Among 12 crystals of 5 elements, one with a volume per atom of 14.466 Å³ to within 0.900 Å³ was sought. Candidates were calculated one at a time with r2SCAN in VASP 6.6.1. The table that follows gives the mean atomic mass of each candidate, known in advance.

```
candidate      structure  mean atomic mass (u)
Al2Ga3In2BP8          Pm                 46.96
Rb2SnI4BrCl         I4mm                101.40
BaHfSnPbO6        P4/mmm                 73.77
LuScSiGeO7            P1                 39.33
Ta2NbAlCN3          Pmm2                 66.98
MgZnCdHg3Te6          P1                130.79
B12Bi2SbAs3P6         Pm                 45.00
Zr2Hf4SiGeO16      P-4m2                 52.21
Ag2SnBiAsS6         P312                 73.70
Al2AsCNO            R-3m                 28.48
Cd3HgTeSeS2         Amm2                101.06
ScAlGa3InN6           R3                 40.00
```

The choice of candidates was guided by earlier results for crystals of 5 elements, in which those with a higher mean atomic mass mostly show a larger volume per atom.

The search opens with Cd3HgTeSeS2, whose volume per atom comes out at 28.789 Å³. Too high. A crystal with a lower mean atomic mass is chosen, Zr2Hf4SiGeO16 (52.21 u), and gives 12.164 Å³. Next, Ta2NbAlCN3 is chosen, since its mean atomic mass of 66.98 u lies nearest to 58.97 u, where a straight line through the last two results meets the target. It gives 10.356 Å³. The result for Ta2NbAlCN3 moved away from the target, contrary to the rule of thumb, so the mean atomic mass is evidently not all that counts. Since the value falls short, a candidate with a higher mean atomic mass comes next. That is BaHfSnPbO6 (73.77 u), which gives 14.038 Å³. Hence this crystal is the one being looked for, and no further candidates need to be examined.